Aim: find the biaxial strain in the (001) plane at which the density of FeIrP (Amm2) reaches 12.21 g/cm³, within 0.01 g/cm³. Calculations with PBE in VASP answer this. The available settings are -3, -2, -1 and 0 %. No other setting can be run.

The first run, at 0 %, gives 12.04 g/cm³. The value is too low. We know that stretching a crystal usually lowers its density. So we move to -2 %. The result is 12.21 g/cm³. This is close enough. The search stops.